Calculations with PBEsol, run in VASP, were set up to find the pressure at which the volume per atom of GaCu2Ir (Heusler) reached 11.766 Å³, give or take 0.050 Å³. Only a fixed set of settings was available for the simulations: 0, 5, 10, 15 and 20 GPa.

The search began at 0 GPa, which gave 12.791 Å³. The value so far was too high. Since pressure lowers the volume per atom, the next run used 10 GPa, which gave 12.230 Å³.

The last two runs, joined by a straight line, pointed to roughly 18.3 GPa. At 20 GPa, the closest setting on offer, the result was 11.786 Å³. With that, the target of 11.766 Å³ was met, and the search stopped.